The aim is to find the strain along [0001] under uniaxial stress at which Si3Ge (P3m1) has a mean nearest-neighbour distance of 2.3537 Å, to within 0.0010 Å. Calculations were performed with Tersoff using LAMMPS. The search is restricted to the computed settings, namely -1.6, -0.8, 0, +0.8 and +1.6 %.

The run at 0 %, the first of the series, gives 2.3640 Å. As stretching a crystal usually moves its atoms apart, and the value obtained so far was too high, the search continued with −0.8 %. The result was 2.3587 Å.

A straight line through the last two runs reaches the target at about −1.55 %. The nearest available setting is −1.6 %, which gives 2.3532 Å. The search therefore ends, having required three runs in total.